The lattice thermal conductivity at 300 K of GaBAs2 (P-4m2) should come to 63.78 W/(m K), within 0.50 W/(m K). I searched for the biaxial strain in the (001) plane that does this, using PET-MAD-S 1.6 in UPET. We can only run it at -1, 0, +1 and +2 %.

First I tried +1 %. The result was 60.05 W/(m K). That was below the target, and one run can't show the direction. A second run at +2 % gave 55.64 W/(m K). A linear estimate from the last two runs puts the target near +0.2 %. I used 0 %, the closest setting available. The result was 63.64 W/(m K). This lies within the tolerance of the target. The search took three runs.